### Data on TiCu4S4 (I-42m): pressure and the resulting volume per atom

The question is which pressure gives TiCu4S4 (I-42m) a volume per atom of 15.1 Å³, within 0.1 Å³. It is answered by calculations with LDA, carried out in SIESTA. Calculations are available only at the following settings: 0, 5, 10 and 20 GPa.

A first calculation at 0 GPa gives 16.4 Å³.

As the result to date is too high, and because pressure lowers the volume per atom, the search moves to 10 GPa. This gives 15.1 Å³.

This is within the tolerance, and the search ends after two runs.